# Strain along [010] under uniaxial stress needed to reach a target volume per atom in HfTiO4 (C2/m)

Using PBEsol in Quantum ESPRESSO, we determine at which strain along [010] under uniaxial stress the volume per atom of HfTiO4 (C2/m) comes to 12.77 Å³, within 0.01 Å³. The data set covers the settings -3, -1.5, 0, +1.5 and +3 % and no others.

We begin at +3 %, where the calculation gives 12.87 Å³.

Because stretching a crystal usually gives it more volume, a result that is too high tells us which side to search on. The next run uses +1.5 % and gives 12.78 Å³.

That result is close enough to the target of 12.77 Å³, and no further runs are needed.